**Identifying crystals that contain barium with a target maximum zone-centre phonon frequency without LO shift**

This study searches 13 crystals that contain barium for a maximum zone-centre phonon frequency without LO shift of 411 cm⁻¹ within 30 cm⁻¹. Each candidate is evaluated in turn with MACE-MPA-0 as implemented in MACE. The table below lists the previously known mean atomic mass of each candidate.

| candidate | structure | mean atomic mass (u) |
|---|---|---|
| Ba3ZnP2Se | P4/mmm | 88.33 |
| Ba2ScRuO6 | Fm-3m | 51.67 |
| BaB6 | Pm-3m | 28.88 |
| BaIn2SbP | P6_3mc | 103.94 |
| BaCaTi2O6 | R3m | 36.91 |
| Ba3ZrRu2O9 | P4/mmm | 56.62 |
| BaCo2SbAsO8 | R3 | 44.61 |
| Ba2NbSnO6 | I4/m | 58.23 |
| BaSrZr2S6 | P-6m2 | 59.98 |
| Ba3LaBi2 | Immm | 161.48 |
| BaBe3O4 | P-62c | 28.55 |
| BaEuAl8 | Cmmm | 50.51 |
| BaSnS3 | P6_3/mmc | 70.44 |

In the case of crystals that contain barium, earlier work shows that a higher mean atomic mass is largely associated with a lower maximum zone-centre phonon frequency without LO shift, and the search is steered accordingly.

The initial calculation, for Ba2ScRuO6, returns a maximum zone-centre phonon frequency without LO shift of 718 cm⁻¹. The result is above the target, so BaIn2SbP, with a higher mean atomic mass of 103.94 u, is calculated next and gives 197 cm⁻¹. A straight line through the last two results places the target at a mean atomic mass of about 82.47 u. Of the remaining candidates, Ba3ZnP2Se (88.33 u) comes closest and gives 416 cm⁻¹. The result agrees with 411 cm⁻¹ within the tolerance, so this crystal is the one sought.